**Search among crystals that contain magnesium for a specified basal-plane lattice thermal conductivity at 300 K**

For 14 crystals that contain magnesium, the basal-plane lattice thermal conductivity at 300 K is computed one by one with PET-MAD-S 1.6 using UPET, until a value of 18.29 W/(m K) within 0.90 W/(m K) is found.

The following table gives the mean atomic mass, already known, for every candidate.

| candidate | structure | mean atomic mass (u) |
|---|---|---|
| MgF2 | rutile | 20.77 |
| MgHgSe2 | P-4m2 | 95.71 |
| MgMoN2 | P6_3/mmc | 37.07 |
| MgZn4S5 | I-4m2 | 44.61 |
| KMgP | P4/nmm | 31.46 |
| MgZnO2 | P-6m2 | 30.42 |
| MgCdSe2 | R-3m | 73.66 |
| MgCd2S3 | I-4m2 | 57.55 |
| Rb2Mg2SbP | P4mm | 62.05 |
| MgZn3Se4 | I-42m | 67.04 |
| MgPbSe2 | R-3m | 97.36 |
| Mg2TeSe | P3m1 | 63.80 |
| Mg3Zn3Se2S4 | P3m1 | 46.27 |
| Mg2TeS | P-4m2 | 52.07 |

In earlier results for crystals that contain magnesium, the mean atomic mass and the basal-plane lattice thermal conductivity at 300 K mostly change in opposite directions: a higher mean atomic mass is accompanied by a lower basal-plane lattice thermal conductivity at 300 K. The choice of candidates follows this trend.

For Rb2Mg2SbP, the first candidate, a basal-plane lattice thermal conductivity at 300 K of 3.27 W/(m K) is calculated. The value falls short of the target. Next, MgMoN2 is chosen for its lower mean atomic mass (37.07 u), and 60.85 W/(m K) is obtained. A straight line through the last two results puts the target at a mean atomic mass of about 55.53 u. Of the remaining candidates, MgCd2S3 comes nearest (57.55 u) and gives 10.06 W/(m K). By a straight line through the last two points, the target lies near a mean atomic mass of 54.23 u. Mg2TeS, with 52.07 u, comes closest and gives 18.00 W/(m K). This is the crystal that was sought, and the search ends after four runs.